## Adjustment of the volume per atom of Cu2HgSiO4 (Pmn2_1) by strain along [010] under uniaxial stress

The question addressed here is what strain along [010] under uniaxial stress gives Cu2HgSiO4 (Pmn2_1) a volume per atom of 11.878 Å³, within 0.006 Å³. It is answered by a sequence of r2SCAN calculations in VASP. Calculations are available only at the following settings: -2.25, -1.5, -0.75 and 0 %.

A first calculation at 0 % returns 11.999 Å³. So far the result is too high. It is known that stretching a crystal usually gives it more volume. The search therefore moves to -0.75 %, which yields 11.963 Å³. The straight line defined by the last two runs meets the target at approximately -2.52 %. The next run is therefore made at -2.25 %, the nearest available setting, giving 11.876 Å³. This value meets the target of 11.878 Å³ within the tolerance, which concludes the search.